The maximum zone-centre phonon frequency without LO shift of crystals that contain hydrogen and the choice of a candidate

This search covers 12 crystals that contain hydrogen. The target is a maximum zone-centre phonon frequency without LO shift of 804.14 cm⁻¹, within 40.00 cm⁻¹, calculated with PBE in SIESTA for one candidate at a time.

Values of mean nearest-neighbour distance from prior calculations are available for all candidates:

```
candidate  structure  mean nearest-neighbour distance (Å)
BaAlSiH         P3m1                               2.1600
NbH2        fluorite                               1.9755
SrGaSnH         P3m1                               2.2155
Ca2OsH6        Fm-3m                               1.9149
HfMoH2O6         R-3                               1.5708
LaH2        fluorite                               2.4524
NaLiSiH6       F-43m                               1.7584
Ca2AsH        P4/mmm                               2.5628
LiFeH4          Cmmm                               1.6368
RbNaH2O2          Pm                               1.5089
GaSnPbH         P3m1                               2.2092
FeCu2H6        Fm-3m                               1.6975
```

Earlier results for crystals that contain hydrogen show that those with a larger mean nearest-neighbour distance mostly have a lower maximum zone-centre phonon frequency without LO shift. This guides the choice of candidates. The first candidate is NaLiSiH6, whose maximum zone-centre phonon frequency without LO shift comes out as 1883.13 cm⁻¹. The value lies above the target. The next candidate has a larger mean nearest-neighbour distance: SrGaSnH, at 2.2155 Å, which gives 1135.15 cm⁻¹. By a linear estimate from the last two results, the target corresponds to a mean nearest-neighbour distance of about 2.4178 Å. The nearest remaining candidate is LaH2, at 2.4524 Å. It gives 945.78 cm⁻¹. This is too high, so a crystal with a larger mean nearest-neighbour distance is taken next: Ca2AsH, whose mean nearest-neighbour distance is 2.5628 Å. It gives 794.44 cm⁻¹. This crystal is the one sought, and the search ends here.